## How to tune the lattice parameter a of Co4Si3Ge (R3) through the pressure

At which pressure does the lattice parameter a of Co4Si3Ge (R3) reach 6.286 Å? We allow a tolerance of 0.003 Å and find the answer with PBE+rVV10L calculations in VASP 6.6.1. It helps to know from the start that runs are possible only at 0, 2.5, 5 and 7.5 GPa and at no setting in between.

We begin at 0 GPa. This first run gives 6.310 Å.

At this point the result is too high. Here a basic fact helps us: pressure usually shortens the lattice parameters. Following it, we choose 2.5 GPa for the next run and obtain 6.285 Å.

With 6.285 Å at 2.5 GPa, we have met the target of 6.286 Å. The search took two runs.